Calculations with PBE+D3(BJ) in GPAW are used to track down the biaxial strain in the (100) plane at which the strain normal to the plane of GeSnSe4 (P2/m) comes to -5.215 %, allowing a margin of 0.400 %. Because runs can only be performed at -3, -1.5, +1.5 and +3 %, the question comes down to choosing among these settings.

The search begins at +1.5 %, where the result is -2.564 %.

It is known that a crystal that is stretched in a plane usually gets thinner across it. Since the value found so far is too high, the search shifts accordingly to +3 %, where the result is -5.459 %.

The result sits close enough to the target to count as a hit, and the search finishes after two runs.